Selection from crystals that contain arsenic by band gap

The question was which of 12 crystals that contain arsenic has a band gap of 1.41 eV, within 0.07 eV. The band gap was calculated with r2SCAN+D3(BJ) in VASP 6.6.1, for one candidate at a time. The calculations were done on structures that had previously been relaxed with r2SCAN. The candidates are listed below together with their mean atomic mass, known from before.

| candidate | structure | mean atomic mass (u) |
|---|---|---|
| CdAg2HgAs2S6 | P1 | 72.58 |
| Al3SbAs2 | Imm2 | 58.76 |
| AlGaSbAs | R3m | 73.35 |
| Ga2InAsP2 | Cm | 65.19 |
| Al4SbAs2P | P3m1 | 51.31 |
| CdSnAsP | I2_12_12_1 | 84.25 |
| LuPb2AsO6 | P4/mmm | 76.03 |
| Al3SbAs2 | P2/m | 58.76 |
| Al2Ga2InAs5 | Cm | 68.28 |
| AlGa3As2P2 | Cm | 55.99 |
| GaIn2SbAs2 | Imm2 | 95.16 |
| GaAl3As4 | R3m | 56.29 |

Among crystals that contain arsenic, earlier results indicate that the band gap is mostly smaller where the mean atomic mass is higher. This served as a guide in the search.

The first candidate taken was Ga2InAsP2, and its band gap came out as 1.30 eV.

Too low, so the search moved to a lower mean atomic mass, choosing Al3SbAs2 (Imm2) at 58.76 u. It gave 1.36 eV.

The tolerance is met, so this is the crystal that was being looked for.